**Finding the share of P replaced by As that gives Mg2GeSnP4 (I-4) the wanted Young's modulus**

At which share of P replaced by As does the Young's modulus of Mg2GeSnP4 (I-4) reach 69.6 GPa, within 0.6 GPa? We answer this with PBEsol calculations in the unnamed code. We pick the answer from 0, 25, 50, 75 and 100 %, because those are the only settings we can run.

The first run, at 100 %, gives 60.5 GPa. Our first run sits at an extreme setting, and its value comes out too low. Only settings on one side remain, so we try 75 % next, which gives 63.4 GPa. From the last two runs, a linear estimate gives about 22 %. The nearest setting we can use is 25 %, and it gives 69.9 GPa. That is within the tolerance, so no further runs are needed.

The following table collects the runs described above in the order in which they were carried out.

| share replaced (%) | Young's modulus (GPa) |
|---|---|
| 100 | 60.5 |
| 75 | 63.4 |
| 25 | 69.9 |